Among 10 crystals that contain selenium, we look for a minimum direct gap of 1.3 eV with a tolerance of 0.1 eV. The minimum direct gap of each candidate is calculated with PBE in CP2K, one at a time. Below, the candidates are listed together with their mean atomic mass, which is known beforehand.

| candidate | mean atomic mass (u) |
|---|---|
| Zn3Cd4Se7 (Imm2) | 85.61 |
| ScAlGaInSe6 (Cm) | 73.03 |
| SnPbTeSe (Cm) | 133.12 |
| Zn5Se3S2 (I-4m2) | 62.79 |
| Mn2ZnCdSe4 (Pm) | 75.44 |
| ZnPtSe2 (C2/m) | 104.60 |
| Ge3SnTe2SeS (Pm) | 87.85 |
| ZnSn2SeS2 (P3m1) | 74.32 |
| Cs5NaSe3 (P-62m) | 102.72 |
| Mg3SeS2 (Immm) | 36.00 |

Earlier results for crystals that contain selenium show that those with a higher mean atomic mass mostly have a smaller minimum direct gap. This rule guides the choice of the next candidate.

The first candidate is ZnPtSe2. Its minimum direct gap comes out as 0.9 eV. Too low. Following the rule of thumb, we pick Zn3Cd4Se7, with a lower mean atomic mass of 85.61 u. The result is 0.6 eV. Here the rule of thumb fails. The result for Zn3Cd4Se7 moved away from the target, so the mean atomic mass is not the whole story. We keep searching. To raise the result, we choose a lower mean atomic mass. The candidate Zn5Se3S2 (62.79 u) gives 1.3 eV. No further crystals need to be checked, because this result is within the tolerance. This crystal is the one that was looked for.